The task is to find, among 14 crystals that contain magnesium, a crystal whose band gap is 1.12 eV within 0.10 eV. We use PBEsol in VASP 6.6.1 and calculate one candidate after the other. We start from the mean nearest-neighbour distance of each candidate, which earlier calculations provide. The values are collected below.

```
candidate       structure  mean nearest-neighbour distance (Å)
Y2MgNiAu             Cmmm                                2.799
MgIn2SnAs4           Aem2                                2.608
MgZn2CdO4              P1                                1.980
MgSiSe3               R-3                                2.495
MgCdGePbO6             R3                                1.986
MgAg2         cubic Laves                                2.868
MgPbS2             P4/mmm                                2.810
KNaMgF4              I4mm                                2.102
MgZn3O4             P-4m2                                1.972
Li3MgGa4            P-4m2                                2.742
MgTiSb2S6              R3                                2.476
Mg3ZnSi4As8            P1                                2.403
Mg2ZnHgTe2S2           Cm                                2.506
Mg6Se5S                Cm                                2.529
```

For crystals that contain magnesium, a larger mean nearest-neighbour distance mostly goes with a smaller band gap, according to earlier results. This helps us decide which candidate to try.

We start with MgCdGePbO6. Its band gap is 0.57 eV. The result is below the target. We therefore pick a crystal with a smaller mean nearest-neighbour distance, MgZn3O4 (1.972 Å), and get 1.14 eV. This lies within the tolerance of the target, so we have found our crystal.